Determination of the biaxial strain in the (001) plane that yields a prescribed density in Zr2Ni (I4/mcm)

A sequence of runs with LDA in VASP is carried out to identify the biaxial strain in the (001) plane at which the density of Zr2Ni (I4/mcm) equals 7.586 g/cm³ within 0.020 g/cm³. The settings considered here are restricted to -2.4, -1.2, 0, +1.2 and +2.4 %.

At 0 %, a value of 7.757 g/cm³ is obtained.

It is known that stretching a crystal usually lowers its density. With the current value too high, the calculation was therefore repeated at +2.4 %, which yielded 7.594 g/cm³.

The target is thus reached within the tolerance, and the search was completed after two runs.